For CaTe (rock salt), we searched for the biaxial strain in the (111) plane that brings the minimum direct gap to 2.486 eV, allowing a deviation of 0.010 eV, using PBE as implemented in Elk. All structures were taken from an earlier relaxation with PBEsol. Runs are available at -3, -2, -1 and 0 % and at no other settings.

A first run at 0 % returns 2.561 eV. Because the first run was already at a limit of the range and came out too high, the remaining choices all fall on one side. -1 % was next in line and produced 2.486 eV. That result lies within the tolerance, and no further runs were needed. The search took two runs in total.